For Cd3Se2S (Cmc2_1), the share of Cd replaced by Mg giving an effective electron mass of 0.196 mₑ within 0.004 mₑ is located with PBEsol calculations in VASP. The accessible settings are limited to 0, 33.3, 66.7, 83.3 and 100 %.

Starting at 100 %, the result is 0.207 mₑ.
The first run used an extreme setting and gave a value above the target, so only settings on one side remain. The next is 83.3 %, which gives 0.197 mₑ.
The target of 0.196 mₑ is thus met within tolerance, after two runs.